**Tuning the density of Ti2MoN3 (Immm) by changing the pressure**

Suppose we need the density of Ti2MoN3 (Immm) to be 6.97 g/cm³, to within 0.01 g/cm³. At which pressure does that happen? Calculations with PBEsol in Quantum ESPRESSO 7.5 can tell us. In this tutorial, the only settings we can run are 0, 3, 6 and 12 GPa.

As a first run, we take 0 GPa. This gives 6.84 g/cm³.

So far the value is too low. Since pressure raises the density, the next setting should lie on the side this points to, so we try 6 GPa. It gives 6.97 g/cm³. Here the result matches the target of 6.97 g/cm³ within the tolerance, and the search ends.